This example searches among 16 crystals of space group Pmm2 that contain phosphorus. The goal is an estimated Vickers hardness of 4.37 GPa, within 0.10 GPa. Each run calculates one candidate with PBE in VASP.

From earlier calculations, each candidate has a known mean nearest-neighbour distance. The table gives them.

| candidate | mean nearest-neighbour distance (Å) |
|---|---|
| AlGaIn2As3P | 2.50 |
| Ga4SbAsP2 | 2.45 |
| Al3BAs2P2 | 2.31 |
| Al4As3P | 2.44 |
| Al2In2As3P | 2.50 |
| Al3InSb2P2 | 2.52 |
| Al5GaAsP5 | 2.39 |
| Al2In2SbAsP2 | 2.51 |
| Al3InSbAsP2 | 2.48 |
| Al5GaAs5P | 2.45 |
| AlGaSbP | 2.49 |
| AlInSbP | 2.55 |
| AlInAsP | 2.48 |
| GaInSbP | 2.56 |
| AlGaIn2P4 | 2.44 |
| Al4SbAs2P | 2.46 |

To choose, we look at earlier results for crystals of space group Pmm2 that contain phosphorus. There, a lower estimated Vickers hardness mostly goes with a larger mean nearest-neighbour distance.

For Al4SbAs2P, the first candidate, we get 5.75 GPa.

This is too high. So we pick a crystal with a larger mean nearest-neighbour distance: GaInSbP, with 2.56 Å. It gives 4.34 GPa.

This matches the target of 4.37 GPa, so this crystal is the answer.